**Screening crystals of three elements by effective hole mass**

Which of 11 crystals of three elements has an effective hole mass of 0.317 mₑ, within 0.060 mₑ? We calculate the effective hole mass for one candidate at a time, with PBEsol in VASP. We already know the minimum direct gap of every candidate from earlier calculations. Here they are.

```
candidate  structure  minimum direct gap (eV)
Si7GeC8         P3m1                     3.23
CaTiO3          Amm2                     2.79
TiSi6C7          R3m                     1.41
SiGeO4          C2/c                     4.12
Tl2IBr        P4/mmm                     1.48
Ge3SnO8         Immm                     1.18
Mg3Al2S6          R3                     2.95
ZnCd3S4        P-43m                     1.20
Na5InS4       P2_1/m                     1.98
Mg4Ta2S9       P-3c1                     0.99
ScAl7N8           Cm                     3.93
```

For crystals of three elements, earlier results link the two properties: when the minimum direct gap is larger, the effective hole mass is mostly larger. We choose candidates with this in mind.

Candidate one is Mg3Al2S6. The calculation gives 1.886 mₑ.

The result lies above the target. The next candidate needs a smaller minimum direct gap. We take ZnCd3S4 (1.20 eV) and get 0.306 mₑ.

This crystal meets the target. No further calculation is needed.